# Tuning the uniaxial stress of In2AsP (R3m) through the strain along [0001] under uniaxial stress

The question was at which strain along [0001] under uniaxial stress the uniaxial stress of In2AsP (R3m) reached 0.869 GPa, within 0.090 GPa. We answered it with PBE calculations in VASP. The answer had to come from runs at -1, -0.5, +0.5 and +1 %. Those were the only settings allowed.

A first run at -0.5 % came out at -0.451 GPa. The current value was too low. The next step followed from the fact that more stretching needs more tensile stress. We chose +0.5 %. It gave 0.455 GPa. We drew a straight line through the last two results. It hit the target near +0.96 %. We ran the closest setting, +1 %, and got 0.906 GPa. The target was 0.869 GPa, and this result fell within the tolerance. The search ended.